## A crystal with the target electronic permittivity among crystals of space group I-43m

Among 9 crystals of space group I-43m, I searched for one whose electronic permittivity equals 10.1 to within 0.2, using PBEsol calculations in VASP, one candidate at a time. For reference, the candidates and their band gap, known from earlier calculations, are:

```
candidate  band gap (eV)
TaTl3Se4           2.008
TaTl3O4            2.446
VTl3Se4            1.508
Na3AsS4            1.384
Na3SbS4            1.847
Na3SbO4            2.099
K3SbO4             2.677
Na3PS4             2.140
NbTl3Se4           1.849
```

To choose among the candidates, I relied on earlier results for crystals of space group I-43m: in these, the electronic permittivity is mostly lower where the band gap is larger.

The electronic permittivity of NbTl3Se4, the first candidate, is 9.0.

Because this is too low, I picked VTl3Se4 next, with a smaller band gap (1.508 eV). The calculation yields 10.1.

VTl3Se4 meets the target with 10.1, after two runs.